Solving for biaxial strain in the (11-20) plane: the volume per atom of Ga6InAs7 (R3m)

Which biaxial strain in the (11-20) plane yields a volume per atom of 23.72 Å³ (within 0.05 Å³) for Ga6InAs7 (R3m)? We answer with PBEsol calculations in VASP. Runs are possible at -1.6, -0.8, 0, +0.8 and +1.6 %, and at no other setting.

We begin with −1.6 %. The result is 22.94 Å³. The current result is too low. We use the fact that stretching a crystal usually gives it more volume and choose −0.8 % as the next setting. This run gives 23.19 Å³. A straight line through the last two runs reaches the target at about +0.90 %. The nearest available setting, +0.8 %, gives 23.73 Å³. That is close enough to the target 23.72 Å³, and the search ends. It takes three runs in total.

The following table collects the runs in the sequence in which they are carried out.

```json
[
  {"strain (%)": -1.6, "volume per atom (Å³)": 22.94},
  {"strain (%)": -0.8, "volume per atom (Å³)": 23.19},
  {"strain (%)": 0.8, "volume per atom (Å³)": 23.73}
]
```